Calculations with PBEsol in GPAW 26.7.0 were used to establish at which thickness of a film with (110) faces the mean nearest-neighbour distance of TiRu (CsCl type) comes to 2.577 Å, with a tolerance of 0.005 Å. Runs can be carried out at 4.3, 8.6, 12.9 and 17.2 Å and at no other settings.

The first setting tested was 12.9 Å, giving 2.591 Å.

A value above the target was obtained, and one run alone gives no direction, so 8.6 Å was tried next, with the result 2.577 Å. The required value of 2.577 Å is reproduced within the tolerance. No further settings were tried.